Adjusting share of Zr replaced by Hf to reach a target volume per atom in Zr2Si2SeS (P4mm)

The task is to find the share of Zr replaced by Hf that brings the volume per atom of Zr2Si2SeS (P4mm) to 17.31 Å³ within 0.02 Å³. To this end, calculations were performed with PBEsol in GPAW 26.7.0. Only the settings 0, 25, 50, 75 and 100 % are open to calculation in the present work.

The initial run was made at 100 % and produced 17.00 Å³. The starting setting was the most extreme one available. Its value fell short of the target. Settings on the far side do not exist, so the search moved the other way. With 75 %, the value is 17.09 Å³. A linear estimate from the last two results places the target at about 14 %. The run was made at 25 %, the closest setting available, and yielded 17.23 Å³. The last step went in the right direction but not far enough, so the next run was made further on, at 0 %. It gave 17.31 Å³. The tolerance is met, and the search is accordingly closed.